Protocol: selecting one of the crystals of two elements by its Fermi velocity

Which of 10 crystals of two elements has a Fermi velocity of 4.2 ×10⁵ m/s, within 0.2 ×10⁵ m/s? I calculate the Fermi velocity candidate by candidate with PBE in Elk. The crystal structures were relaxed beforehand with PBE+D3(BJ).

For every candidate I already have the mean atomic mass:

```
candidate  structure  mean atomic mass (u)
PtSn2         I4/mmm                   144
PtSb2         I4/mmm                   146
GeSe2      CdI2 type                    77
TiS2       CdI2 type                    37
NbS2             R3m                    52
PtTe2      CdI2 type                   150
MoN        NiAs type                    55
TiS2           P-3m1                    37
TiSe2      CdI2 type                    69
PtPb2         I4/mmm                   203
```

In earlier results for crystals of two elements, the ones with a higher mean atomic mass have mostly shown a higher Fermi velocity. This guides which candidate I try next.

1. For the first candidate, NbS2, the result is 2.5 ×10⁵ m/s.
2. Too low. The next candidate has a higher mean atomic mass: TiSe2 (69 u). The result is 4.2 ×10⁵ m/s.

This crystal is the one I was looking for, so the search ends here.